**Searching films that contain gallium for a set ionisation energy**

We searched 11 films that contain gallium for an ionisation energy of 5.838 eV within 0.100 eV, running PBEsol in the unnamed plane-wave code on one candidate at a time.

Earlier calculations had given the band gap for every candidate, as listed below.

| candidate | crystal structure | film | band gap (eV) |
|---|---|---|---|
| AgGaS2(110) | I-42d | 14.0 Å | 1.501 |
| AlGaInSb2P(110) | C222_1 | 17.2 Å | 0.755 |
| AlGa4SbAs4(010) | Cm | 4.1 Å | 1.474 |
| Al3GaO6(11-20) | R-3 | 9.8 Å | 3.456 |
| Al2Ga3InSb6(10-10) | P31m | 19.7 Å | 0.572 |
| AlGaIn3As5(010) | Cm | 4.2 Å | 1.590 |
| GaIn2P3(11-20) | P3m1 | 6.1 Å | 0.519 |
| AlGa2In2P5(010) | Cm | 4.0 Å | 1.830 |
| NbGaO4(001) | P2/c | 4.9 Å | 2.612 |
| AlGa2N3(100) | Imm2 | 6.3 Å | 1.913 |
| GaPO4(110) | C222_1 | 5.0 Å | 4.455 |

The choice was guided by earlier results for films that contain gallium: a larger band gap mostly went with a higher ionisation energy.

The search began with Al3GaO6(11-20), at 7.648 eV. The value exceeded the target, so we moved to a smaller band gap and took AlGaIn3As5(010) (1.590 eV), which gave 5.233 eV. The linear estimate pointed to a band gap of about 2.057 eV. Among the remaining candidates, AlGa2N3(100) was nearest with 1.913 eV, and it gave 5.833 eV. This was the crystal being looked for, and the search ended there.